There are 15 films that contain manganese to choose from. We want one whose maximum atomic spin moment is 2.382 μB, to within 0.060 μB. The maximum atomic spin moment is calculated for each candidate in turn, with Quantum ESPRESSO 7.5 at the PBE level. Earlier calculations cover the mean nearest-neighbour distance of each candidate. The values are collected in this table.

| candidate | crystal structure | film | mean nearest-neighbour distance (Å) |
|---|---|---|---|
| MnFeCoPt(110) | P4mm | 4.1 Å | 2.448 |
| CaMn2Pb2(100) | I4/mmm | 4.5 Å | 2.919 |
| MnMo(100) | Cmmm | 9.3 Å | 2.549 |
| CaMnSi(100) | P4/nmm | 9.8 Å | 2.553 |
| MnCoSb(110) | half-Heusler | 6.2 Å | 2.462 |
| MnGaNiAg(110) | P4mm | 8.1 Å | 2.523 |
| MnCoAs2(100) | Pmn2_1 | 5.2 Å | 2.342 |
| MnPBr(100) | Pca2_1 | 8.8 Å | 2.297 |
| VMnO4(100) | Cmmm | 6.4 Å | 1.822 |
| MnAlGe(100) | P4/nmm | 3.9 Å | 2.555 |
| Mn3Zn2Al(110) | P4/mmm | 5.8 Å | 2.607 |
| MnZn3(111) | Cu3Au type | 4.4 Å | 2.598 |
| BaMnO3(11-20) | P6_3/mmc | 11.5 Å | 2.071 |
| MnCoB2(100) | Pmn2_1 | 9.1 Å | 1.940 |
| MnCoGe(11-20) | P6_3/mmc | 8.2 Å | 2.409 |

We pick candidates using earlier results for films that contain manganese. In that group, mean nearest-neighbour distances and maximum atomic spin moments mostly rise together. First up is MnAlGe(100), with a maximum atomic spin moment of 3.244 μB. Too high. We move to a smaller mean nearest-neighbour distance and try BaMnO3(11-20) (2.071 Å). The result is 2.359 μB. This crystal matches the target within the tolerance. The search is done.